Suppose we want the lattice parameter c of SnPb2Se3 (Pmmm) to be 10.941 Å, within 0.010 Å. At which pressure does this happen? We find out through calculations with PBEsol, run in VASP 6.6.1. Only 0, 1.5, 3 and 4.5 GPa are available as settings for the runs, and any answer must be chosen from among them.

Our first calculation, at 0 GPa, yields 11.031 Å.

With a value that is too high, we can use what physics tells us to pick the next setting. In this case pressure usually shortens the lattice parameters, which points toward 1.5 GPa, and that setting gives 10.942 Å. The result lies within the tolerance, which means the search is finished. Reaching 10.941 Å took two runs.